Selection from crystals that contain chlorine by band gap

The search covers 9 crystals that contain chlorine, with the aim of finding a band gap of 5.90 eV (tolerance 0.20 eV). Candidates were calculated one after another with r2SCAN in GPAW 26.7.0. The mean atomic mass of each candidate, known beforehand, is listed below.

<table>
<tr><th>candidate</th><th>mean atomic mass (u)</th></tr>
<tr><td>Cd4Bi6ICl (C2)</td><td>155.5</td></tr>
<tr><td>LiCl (wurtzite)</td><td>21.2</td></tr>
<tr><td>NaTlCl3 (Fm-3m)</td><td>66.7</td></tr>
<tr><td>Cs2Sn2BrCl5 (I4/mmm)</td><td>76.0</td></tr>
<tr><td>CsYBr2Cl2 (R3m)</td><td>75.4</td></tr>
<tr><td>MgZn3Cl8 (P1)</td><td>42.0</td></tr>
<tr><td>K2ScAuCl6 (Fm-3m)</td><td>53.3</td></tr>
<tr><td>Li2BrCl (R-3m)</td><td>32.3</td></tr>
<tr><td>SrHCl (P6_3/mmc)</td><td>41.4</td></tr>
</table>

For crystals that contain chlorine, earlier results indicate that the band gap tends to be smaller when the mean atomic mass is higher. This was used to select the next candidate.

The search starts with Cs2Sn2BrCl5, which gives 0.81 eV. To raise the result, a candidate with a lower mean atomic mass was selected: LiCl, with 21.2 u. It gives 6.64 eV. From a straight line through the previous two results, the target corresponds to a mean atomic mass of about 28.2 u. Li2BrCl, at 32.3 u, is nearest among those left. Its result is 5.99 eV. The result matches the target of 5.90 eV within the tolerance, so this is the crystal sought.